### Searching crystals of two elements for a target density

The aim is to find, among 12 crystals of two elements, a crystal whose density comes to 6.2 g/cm³ within 0.2 g/cm³. The density of one candidate at a time is calculated with SevenNet-l3i5 in SevenNet.

The known mean atomic masses of the candidates are given in the table that follows.

```
candidate           mean atomic mass (u)
HoP (rock salt)                    97.95
TiAl (P-3m1)                       37.42
AuPt (P4/mmm)                     196.03
FeAs2 (Pnnm)                       68.56
Mn5B2 (C2/c)                       42.33
BaO (NiAs type)                    76.66
Hf5Si3 (P6_3/mcm)                 122.09
CeS (rock salt)                    86.09
CoGe (zinc blende)                 65.78
FeSb2 (Pnnm)                       99.79
Nb2O5 (Cm)                         37.97
InP (rock salt)                    72.90
```

Since earlier results for crystals of two elements show that those with a higher mean atomic mass mostly also have a higher density, the mean atomic mass served as a guide in choosing the next candidate.

The first candidate is AuPt, which gives 19.4 g/cm³. Being above the target, this calls for a lower mean atomic mass. The next candidate is therefore CoGe, whose mean atomic mass of 65.78 u leads to 6.2 g/cm³. With this the search ended, since this crystal meets the target of 6.2 g/cm³, after two runs in total.